Finding a crystal with a set shear modulus among crystals that contain aluminium

Which of 12 crystals that contain aluminium had a shear modulus of 54.37 GPa, within 3.00 GPa? We calculated one candidate after another with PBEsol in Quantum ESPRESSO. The formation energy of each candidate was known from earlier calculations:

| candidate | formation energy (eV/atom) |
|---|---|
| Al3P2N (Cmc2_1) | -0.7896 |
| Al2GaBi2P (Imm2) | -0.0429 |
| AlGaIn2O6 (R-3) | -2.0136 |
| BaAl2Te4 (I422) | -0.8527 |
| Al2Ga3InN6 (P-4m2) | -0.7696 |
| YAlGa2N4 (P-42m) | -0.9081 |
| TiAl2Co (P4/mmm) | -0.4904 |
| AlIn3P4 (P-43m) | -0.2938 |
| Al4Bi3As (P-4m2) | 0.0144 |
| AlCdCuHgSe4 (I-4) | -0.4841 |
| SrTiAl2O6 (P4/mmm) | -2.7128 |
| Y3AlO6 (R3) | -3.4283 |

We relied on a trend seen earlier for crystals that contain aluminium, where those with a higher formation energy mostly had a lower shear modulus.

1. We started with BaAl2Te4, which gave 15.79 GPa.
2. The value fell short of the target, so we moved to a lower formation energy and took SrTiAl2O6 (-2.7128 eV/atom), which gave 127.30 GPa.
3. Since the result was too high, we chose YAlGa2N4, with a higher formation energy of -0.9081 eV/atom. It gave 56.40 GPa.

This crystal was the one sought, which ended the search.